We want the biaxial strain in the (001) plane at which CsScCl4 (P4_2/nmc) has an effective hole mass of 2.14 mₑ, to within 0.01 mₑ. To find it we run PBEsol in VASP 6.6.1 at several settings. Only -2, -1, 0, +1 and +2 % are available as settings for a run.

A first calculation at -2 % yields 1.93 mₑ. The first run sat at one end of the available range and came out too low, so only settings on one side remain. The next run uses -1 % and gives 1.94 mₑ. Going further in the same direction, we run at 0 % and obtain 2.03 mₑ. From the last two runs, a straight line predicts the target at roughly +1.2 %. The nearest setting on offer is +1 %. It yields 2.07 mₑ. Drawing a straight line through the last two points puts the target near +2.8 %. So we go to +2 %, which gives 2.13 mₑ. That is close enough to 2.14 mₑ to count, so the search ends after five runs.